Here we search 12 crystals of space group Cm for one with a bulk modulus of 33.14 GPa, with a tolerance of 5.00 GPa. Each step is a PET-MAD-S 1.6+D3(BJ) calculation in UPET for a single candidate. Earlier calculations give the volume per atom for every candidate, as shown in the following table.

| candidate | volume per atom (Å³) |
|---|---|
| Al6Sb3As2P | 25.3 |
| In6SbAsP4 | 27.1 |
| AlGa2B3P6 | 15.6 |
| Ga3In3Sb2P4 | 25.2 |
| In6TeSe2S3 | 28.8 |
| ScBi2SbTe6 | 33.0 |
| W4Se5O3 | 17.4 |
| Y3Sc2GaN6 | 13.0 |
| TiPtSe2S2 | 20.4 |
| AlGaIn3Sb5 | 32.0 |
| AlGa2In3N6 | 13.1 |
| Si2SeS3 | 25.5 |

For crystals of space group Cm, earlier results suggest that a larger volume per atom usually goes with a lower bulk modulus. This helps us decide which candidate to try. Our first calculation is for TiPtSe2S2, with a result of 41.05 GPa. To bring the value down toward the target, we try Ga3In3Sb2P4, with a larger volume per atom of 25.2 Å³. The result is 63.38 GPa. The result for Ga3In3Sb2P4 moved away from the target, against the rule of thumb. So the volume per atom is not all that counts, and we go on with the search. To bring the value down toward the target, we try AlGaIn3Sb5, with a larger volume per atom of 32.0 Å³. The result is 46.38 GPa. Too high. The next candidate should have a larger volume per atom, so we take ScBi2SbTe6, at 33.0 Å³, and get 30.29 GPa. This crystal matches the target closely enough, and the search is complete.